### Finding a crystal with a given effective hole mass among crystals of three elements

Which of 14 crystals of three elements has an effective hole mass of 0.37 mₑ, to within 0.02 mₑ? Calculations with LDA in FLEUR MaX-R8.1, one candidate at a time, answer this. For the structures, we used geometries relaxed with rev-vdW-DF2. We already have the minimum direct gaps of all the candidates from earlier work:

| candidate | minimum direct gap (eV) |
|---|---|
| Ge4Se3S (Pm) | 0.9 |
| Sc2Ge2Te5 (P-3m1) | 0.8 |
| GeSnS2 (P2_1/m) | 1.0 |
| SnPbI4 (P2/m) | 1.8 |
| CdPb2Br6 (P3m1) | 2.1 |
| CdSn3O4 (Cm) | 0.9 |
| Sc2Ge2S5 (P-3m1) | 0.9 |
| ZrSn2S6 (P-3m1) | 1.3 |
| MgPbI4 (R-3m) | 1.8 |
| Sc2Ge2Se5 (P-3m1) | 0.7 |
| Ge2Sb2S5 (P-3m1) | 0.3 |
| MgSn3O4 (P4mm) | 1.8 |
| HgPbS2 (R3m) | 0.8 |
| CdPb2I6 (P3m1) | 1.9 |

Earlier results for crystals of three elements show that those with a larger minimum direct gap mostly have a larger effective hole mass, which guides the choice.

For CdPb2I6, the first candidate, the calculated effective hole mass is 0.82 mₑ. The result is too high. Choosing a smaller minimum direct gap, we take GeSnS2, whose minimum direct gap is 1.0 eV, and get 0.46 mₑ. This is above the target, so we move to a crystal with a smaller minimum direct gap, namely Sc2Ge2Te5 (0.8 eV), which gives 0.74 mₑ. The result for Sc2Ge2Te5 has moved away from the target, against the rule of thumb, so the minimum direct gap is clearly not all that counts. The search continues. Since the value is too high, a crystal with a smaller minimum direct gap comes next. That is Ge2Sb2S5, at 0.3 eV, and it yields 0.37 mₑ. This crystal is the one sought, which ends the search after four runs.